# Selecting among crystals that contain zinc by their Debye temperature

Our target is a Debye temperature of 182 K, within 6 K, among 12 crystals that contain zinc. Candidates are calculated one at a time with PET-OMAD-S in UPET. We start from the mean nearest-neighbour distance values of the candidates, which earlier calculations have already provided.

| candidate | structure | mean nearest-neighbour distance (Å) |
|---|---|---|
| Zn4CdTe5 | R3m | 2.65 |
| Zn2Cd2TeSeS2 | P-42_1m | 2.47 |
| NaZnAs | P4/nmm | 2.73 |
| MgZn4S5 | R3m | 2.33 |
| Zn2CdTeSe2 | P3m1 | 2.49 |
| MgZnAu6 | P4/mmm | 2.84 |
| Zn2Cd2TeSeS2 | Fmm2 | 2.45 |
| Mg3ZnTe4 | P-43m | 2.70 |
| ZnIn4As4S | R3m | 2.55 |
| MgZn2Te3 | I-4m2 | 2.66 |
| MgZnO2 | R-3m | 2.11 |
| MgZnSi2Sb2As2 | C2 | 2.48 |

Earlier work on crystals that contain zinc shows that their mean nearest-neighbour distance and Debye temperature mostly move in opposite directions: a larger mean nearest-neighbour distance tends to mean a lower Debye temperature. This informs our choice. We begin with MgZn2Te3, whose Debye temperature comes out at 204 K. Since the value is too high, the next candidate should have a larger mean nearest-neighbour distance. We chose Mg3ZnTe4, with 2.70 Å, and found 185 K. That result lies within the tolerance, which makes this crystal the one sought. The search took two runs in total.